### Dependence of the band gap of ZrGe3O8 (C222) on biaxial strain in the (100) plane

The search described here concerns the biaxial strain in the (100) plane at which the band gap of ZrGe3O8 (C222) attains 2.024 eV, allowing a deviation of 0.008 eV. It relies on calculations with PBE, run in SIESTA 5.4.2. For this purpose, computations are limited to the values -3, -2, -1 and 0 %.

At 0 %, the first run produces a value of 1.863 eV. A result below the target at the outermost setting leaves only one direction open for the search. The calculation proceeds to −1 %, which gives 1.925 eV. Drawing a straight line through the two most recent runs gives an estimate of about −2.6 %. Of the available settings, −3 % lies nearest, and the run there gives 2.018 eV. The target is thereby reached within the tolerance, and the search closes after three runs.